Finding the biaxial strain in the (100) plane at which Ta2MnSnO8 (C2/m) reaches a target density

At what biaxial strain in the (100) plane is the density of Ta2MnSnO8 (C2/m) 6.281 g/cm³, to within 0.008 g/cm³? We find out with PBEsol calculations in GPAW. Runs are possible only at 0, +0.8, +1.6 and +2.4 %.

At 0 %, the first result is 6.392 g/cm³.

The current result is too high. It is known that stretching a crystal usually lowers its density. This points to +1.6 %, which gives 6.285 g/cm³.

The value falls within the tolerance. No further run is needed.